## How I found the pressure for a chosen volume per atom in Re (hcp)

I wanted to find the pressure at which Re (hcp) has a volume per atom of 14.24 Å³, give or take 0.02 Å³, and used PBEsol in the unnamed code to get there. Runs are only possible at 0, 2.5, 5, 7.5 and 10 GPa, so I'll stick to those.

First I tried 0 GPa. That gives 14.55 Å³. The result so far is too high, and pressure lowers the volume per atom. That points to 2.5 GPa, and the run there gave 14.46 Å³. A straight line through the last two runs reaches the target at about 8.6 GPa. The nearest setting I can use is 7.5 GPa, which gives 14.29 Å³. Fitting a straight line to the last two points puts the target near 9.0 GPa, so I ran the closest available setting, 10 GPa, and got 14.21 Å³. I ended up bracketing 14.24 Å³ between 7.5 GPa and 10 GPa. These are adjacent settings and neither gets within the tolerance. Of the two, 10 GPa comes closest at 14.21 Å³, and linear interpolation puts the target at about 9.1 GPa.